At which pressure does the density of TiRu (CsCl type) come to 8.67 g/cm³? We accept results within 0.01 g/cm³. The calculations use r2SCAN in GPAW 26.7.0. The runs are limited to 0, 1.5, 3, 4.5 and 6 GPa.

The first result, at 0 GPa, is 8.54 g/cm³. It is known that pressure raises the density. The current value is too low, so the next setting was 1.5 GPa. This run gave 8.60 g/cm³. A linear estimate from the last two runs gives about 3.2 GPa. The closest setting we have is 3 GPa. The run there gives 8.65 g/cm³. The last step helped, but it was too small. The next run is at 4.5 GPa, further on. It gives 8.71 g/cm³. The search ends without a match. The target is 8.67 g/cm³. The results for 3 GPa and 4.5 GPa lie on either side of it, but neither is close enough. The best is 3 GPa, which gave 8.65 g/cm³. Linear interpolation puts the target at about 3.5 GPa.